**Search over biaxial strain in the (0001) plane for a target volume per atom in Ti6Si2B (P-62m)**

Calculations with PBE in Quantum ESPRESSO 7.5 are used to find the biaxial strain in the (0001) plane at which the volume per atom of Ti6Si2B (P-62m) equals 15.211 Å³ to within 0.030 Å³. Calculations are restricted to the settings 0, +1, +2 and +3 %.

At 0 %, the first calculation yields 14.699 Å³.
Status: the value is too low. It is known that stretching a crystal usually gives it more volume. Setting +2 % lies on the side this indicates, and its result is 15.051 Å³.
The last two runs, joined by a straight line, point to roughly +2.9 %. Run at +3 %: 15.219 Å³.
That meets the target of 15.211 Å³ within the set tolerance, so no further runs are needed.